The aim is to find the biaxial strain in the (0001) plane at which the density of TaNbV3Mn (R3m) equals 9.23 g/cm³ to within 0.02 g/cm³. Calculations were performed with PBE in VASP 6.6.1. Calculations are available only at -2, -1, 0, +1 and +2 %.

A first run was made at 0 %. It gives 9.08 g/cm³. The value obtained so far is too low, and stretching a crystal usually lowers its density. The search therefore moved to -2 %, where the result is 9.27 g/cm³. The runs at -2 % and 0 % lie on either side of the target. The intermediate setting -1 % gives 9.17 g/cm³. The results at the neighbouring settings -2 % and -1 % enclose the target of 9.23 g/cm³, and both miss it by more than the tolerance. The closest value, 9.27 g/cm³, belongs to -2 %. Linear interpolation places the target near -1.6 %.

The following table lists all runs in chronological order.

```
strain (%)	density (g/cm³)
0	9.08
-2	9.27
-1	9.17
```